Calculations with PBE in GPAW were used to determine the share of Te replaced by Se for which Ag2As2Te3S3 (Cm) reaches a formation energy of 0.014 eV/atom, within 0.001 eV/atom. Calculations are available only at 0, 33.3, 66.7 and 100 %, so the answer is limited to these settings.

At 100 %, the starting point, the result is -0.002 eV/atom.

With the first run at an extreme setting giving too low a value, there was only one way to go, and 33.3 % was run next, giving 0.014 eV/atom. This is within the tolerance, which ends the search after two runs.